The question here is which pressure gives Ti3C2 (P6_3/mmc) a density of 4.55 g/cm³, within 0.01 g/cm³. We calculate the density with PET-OMat-S, using UPET. Our runs are limited to the settings 0, 2, 4, 6 and 8 GPa.

At 6 GPa, our first run yields 4.68 g/cm³.

So far the result is too high. We know that pressure raises the density. This points to 4 GPa, which yields 4.62 g/cm³.

The last two runs suggest, by a straight line, that the target lies at about 1.7 GPa. We therefore run at 2 GPa, the closest available choice, and get 4.57 g/cm³.

We keep the direction of the last step and go further, to 0 GPa, where we get 4.51 g/cm³.

Settings 0 GPa and 2 GPa sit next to each other, and their results enclose 4.55 g/cm³. Neither one is close enough, so the search ends without a match. The nearest result comes from 2 GPa (4.57 g/cm³). Interpolating linearly between them gives about 1.3 GPa.

The following table summarises each run of this search in the order it takes place.

| pressure (GPa) | density (g/cm³) |
|---|---|
| 6 | 4.68 |
| 4 | 4.62 |
| 2 | 4.57 |
| 0 | 4.51 |